## A worked example: biaxial strain in the (001) plane and the mean nearest-neighbour distance of FeNi (P4mm)

Here we search for one setting. What biaxial strain in the (001) plane brings the mean nearest-neighbour distance of FeNi (P4mm) to 2.477 Å? We accept any result within 0.002 Å. The runs use UPET 0.3.1 with PET-OMat-S. We can only run the calculation at a fixed set of settings. These are -1.5, -1, -0.5 and 0 %.

Run one, at 0 %, gives 2.489 Å. We are too high at the moment. Recall that stretching a crystal usually moves its atoms apart. This points us to -1 %, which gives 2.464 Å. A linear estimate from the last two runs puts the target near -0.48 %. We take the closest setting we have, -0.5 %. The result is 2.477 Å. That is within the tolerance, so the search ends.